Screening crystals that contain nitrogen by longitudinal speed of sound

Among 10 crystals that contain nitrogen, we seek one with a longitudinal speed of sound of 5.959 km/s, allowing a deviation of 0.080 km/s. Each candidate is calculated separately with SevenNet-l3i5, using SevenNet.

The known mean atomic masses of the candidates are given in the table that follows.

\begin{tabular}{lr}
\hline
candidate & mean atomic mass (u) \\
\hline
W2MoN3 (P-6m2) & 84.3 \\
YScN2 (P4/mmm) & 40.5 \\
Sc4Al3GaIn2N10 (Cm) & 35.0 \\
AlGa5N6 (Cm) & 38.3 \\
Zr3HfTi2N6 (P-3m1) & 52.7 \\
Zr7NbN8 (C2/m) & 52.7 \\
HfNb2N3 (C2/m) & 67.7 \\
YAlGa4N6 (Cm) & 39.9 \\
TiWN (R3m) & 81.9 \\
Y2Sc2AlN5 (R3m) & 36.5 \\
\hline
\end{tabular}

In earlier results for crystals that contain nitrogen, a lower longitudinal speed of sound mostly appears together with a higher mean atomic mass, and the search used this relation to decide which candidates to calculate.

The search begins with AlGa5N6, and the calculation gives 7.449 km/s.

To bring the value down, the search turns to HfNb2N3, which has a higher mean atomic mass of 67.7 u. Its result is 6.172 km/s.

The result is too high. A crystal with a higher mean atomic mass is chosen next, namely TiWN, with 81.9 u, and the calculation gives 5.256 km/s.

The search therefore closed without finding a suitable crystal. Both the rule that guided it and the values obtained so far suggest a mean atomic mass between 67.7 u and 81.9 u, yet none of the candidates still untried lies within those bounds. The value for HfNb2N3, 6.172 km/s, was the closest one reached.